This section determines the biaxial strain in the (0001) plane required for Ba2LaIrO6 (R-3) to reach a volume per atom of 15.977 Å³ within 0.020 Å³. All runs were performed in Quantum ESPRESSO at the PBE level. Of all conceivable settings, runs are possible only at -2.4, -1.2, 0, +1.2 and +2.4 %.

The search was started at 0 %, where a value of 16.102 Å³ was obtained. Because stretching a crystal usually gives it more volume, a result that is too high indicates on which side the next setting lies. -2.4 % was therefore run, giving 15.944 Å³. Since the target is bracketed by the runs at -2.4 % and 0 %, the next run was placed at -1.2 %, giving 15.985 Å³. The required value of 15.977 Å³ is reproduced within the tolerance. No further settings were tried. If exactly 15.977 Å³ is required, interpolation between the runs gives a setting of about -1.43 %.